## Exercise: screening crystals that contain selenium by band gap

Calculations with revPBE+D3(BJ) in GPAW 26.7.0, one candidate at a time, are used to find which of 14 crystals that contain selenium has a band gap of 2.0 eV, within 0.1 eV. The table below lists the volume per atom for each candidate, taken from earlier calculations.

| candidate | volume per atom (Å³) |
|---|---|
| Cd4SeS3 (P-43m) | 25.49 |
| MgCdSe2 (I-42d) | 26.63 |
| SnSe2 (P6_3/mmc) | 23.86 |
| Ga4SeS3 (P3m1) | 21.91 |
| GaInSe2 (R3m) | 26.01 |
| Ga2SeS (P-6m2) | 22.48 |
| Zn4SeS3 (P-43m) | 19.91 |
| SnSe2 (Pa-3) | 24.41 |
| In2SeS (P-6m2) | 26.95 |
| ZnSe (zinc blende) | 22.29 |
| Al2SeS (P-6m2) | 22.23 |
| Ga2TeSe (P-6m2) | 26.56 |
| Be4SeS3 (P-43m) | 14.40 |
| In4SeS3 (P3m1) | 26.39 |

Earlier calculations on crystals that contain selenium show that the band gap mostly decreases as the volume per atom increases. This rule, which we apply only to crystals that contain selenium, guides the choice.

For the first candidate, Be4SeS3, we obtain a band gap of 2.6 eV.

Too high. We therefore choose Zn4SeS3, whose volume per atom is larger (19.91 Å³), and find 2.0 eV.

Since this crystal meets the target, the search is finished after two runs.